Which of 11 crystals of space group R3 has a lattice parameter a of 5.2786 Å, within 0.0300 Å? Candidates are calculated one by one, using AM05 in SIESTA.

The candidates and their known mean atomic masses are listed below.

```
candidate	mean atomic mass (u)
ScGa3O6	35
La3ScO6	56
AlIn3O6	47
Cd2SiSnO6	47
Li2BiSbO6	44
Li2BiAsO6	39
MgTiBi2O6	59
Ga2BN3	32
Co3NiSi4	43
Li2BiPO6	35
Li2ZrMoO6	30
```

Earlier results for crystals of space group R3 show that those with a higher mean atomic mass mostly have a larger lattice parameter a. This guides the choice of candidates. We began with Co3NiSi4, which gives 6.2106 Å. Being too high, this points towards a lower mean atomic mass. The candidate Li2ZrMoO6, with a mean atomic mass of 30 u, gives 5.2622 Å. This is the crystal sought, and the search ends after two runs.